A search by Debye temperature among crystals that contain aluminium

Question: which of 11 crystals that contain aluminium has a Debye temperature of 315 K, within 10 K? The Debye temperature is calculated with MACE-MPA-0 in MACE 0.3.16, one candidate at a time. The table lists the mean nearest-neighbour distance of each candidate. The values come from earlier calculations.

| candidate | mean nearest-neighbour distance (Å) |
|---|---|
| ZrAl5C6 (C2/m) | 2.1147 |
| AlNiRu (Cmcm) | 2.5500 |
| CdAl2O4 (R3m) | 1.9248 |
| Al3GaIn2P6 (P31m) | 2.4101 |
| TaAlCu (Cmmm) | 2.7377 |
| SrZrAl2O6 (P4/mmm) | 1.9956 |
| Li3Al2GaO6 (Cm) | 1.8006 |
| AlFeO3 (R3c) | 1.9167 |
| Al3NiCuPt (Amm2) | 2.5185 |
| Mg2Al3InO8 (Cm) | 1.9252 |
| Al3CuP2S2 (P-4m2) | 2.3374 |

In crystals that contain aluminium, the Debye temperature is mostly lower where the mean nearest-neighbour distance is larger. Earlier results show this, and we use it to choose.

1. The first candidate is SrZrAl2O6. Its Debye temperature comes out at 734 K.
2. Too high. Next comes a crystal with a larger mean nearest-neighbour distance, TaAlCu (2.7377 Å). Result: 321 K.

The tolerance is met, so this is the crystal we wanted.